At which biaxial strain in the (0001) plane does the strain normal to the plane of GeSnO4 (P-3m1) come to −1.34 %, within 0.20 %? We determine this with rVV10 in the unnamed code. The available settings are -2, -1, +1 and +2 %, and no others.

At +1 %, the first run yields −0.81 %. The value so far is too high. Since a crystal that is stretched in a plane usually gets thinner across it, the next run moves to +2 %, which gives −1.63 %. The search ends without a match. Between +1 % and +2 % the results pass −1.34 %, but neither is close enough. The best of them is +2 %, which gives −1.63 %. Interpolating linearly between the two results gives roughly +1.6 % for the target.